Matching a target band gap among crystals of space group I-42m

We search 11 crystals of space group I-42m for one with a band gap of 5.34 eV within 0.20 eV, calculating the band gap with HSE06@PBE in GPAW for one candidate at a time. Before these calculations, the crystal structures are relaxed with PBEsol. We list the known mean atomic mass of all candidates below.

| candidate | mean atomic mass (u) |
|---|---|
| NaAg2PS4 | 49.74 |
| LaYAl2O6 | 37.78 |
| CsKY2Cd2N4 | 63.07 |
| Zr2GeSnO8 | 41.81 |
| Al4As3N | 43.34 |
| MgAg2SiTe4 | 97.32 |
| ZrHf3S8 | 73.60 |
| K3TaO8 | 35.52 |
| BaSrZr2O6 | 50.34 |
| SrHf2PbO6 | 74.78 |
| Ga3InP4 | 55.99 |

The choice follows a trend from earlier results for crystals of space group I-42m: those with a higher mean atomic mass mostly show a smaller band gap.

Starting with Zr2GeSnO8, we find a band gap of 4.25 eV. Being below the target, this points to a crystal with a lower mean atomic mass, and K3TaO8, at 35.52 u, yields 5.60 eV. A linear estimate from the last two points suggests a mean atomic mass near 36.73 u. The closest remaining candidate is LaYAl2O6, at 37.78 u, giving 5.46 eV. This crystal therefore matches the target of 5.34 eV, and the search stops after three runs.